Which of the crystals of space group Fm-3m has the wanted band gap

Here the question is which of 8 crystals of space group Fm-3m gives a band gap of 4.70 eV. A deviation of 0.10 eV is allowed. The band gap is calculated candidate by candidate, using GLLB-SC in GPAW. The structures came from an earlier relaxation. That relaxation used r2SCAN.

For each candidate, the mean atomic mass is known in advance. It is shown below.

```
candidate  mean atomic mass (u)
K2SnCl6                      46
AlPb2BiO6                    75
K2SnBr6                      75
Cs2TiCl6                     58
MgWPb2O6                     72
K2SnF6                       35
Cs2SnCl6                     66
Rb2PbCl6                     66
```

Earlier results for crystals of space group Fm-3m show a trend. Those with a higher mean atomic mass mostly have a smaller band gap. This guides the choice.

1. The first calculation is for Rb2PbCl6. It gives a band gap of 2.81 eV.
2. Too low. The next candidate needs a lower mean atomic mass. That is Cs2TiCl6, at 58 u. Its result is 3.99 eV.
3. The value falls short. So the search moves to a lower mean atomic mass. Next is K2SnCl6, with 46 u. It yields 4.69 eV.

That is close enough to 4.70 eV. So this crystal is the answer. It took three runs.